Target density of BaLa2TiO6 (R32): scan over pressure

The question was at which pressure the density of BaLa2TiO6 (R32) would come to 5.643 g/cm³, with a tolerance of 0.030 g/cm³. Calculations with PW91 in SIESTA were used to answer it. Calculations were possible only at 0, 2, 4 and 8 GPa, so the search was restricted to these settings.

At 0 GPa, the first calculation gave 5.089 g/cm³. The next setting followed from physics: pressure raises the density. As the value was too low, we ran 4 GPa, which gave 5.384 g/cm³. The last two runs, joined by a straight line, pointed to about 7.5 GPa. The next run was therefore made at 8 GPa, the nearest available setting, and gave 5.632 g/cm³. This was within the tolerance, and the search ended there.

The table below lists all runs described above, in the order in which they were made.

| pressure (GPa) | density (g/cm³) |
|---|---|
| 0 | 5.089 |
| 4 | 5.384 |
| 8 | 5.632 |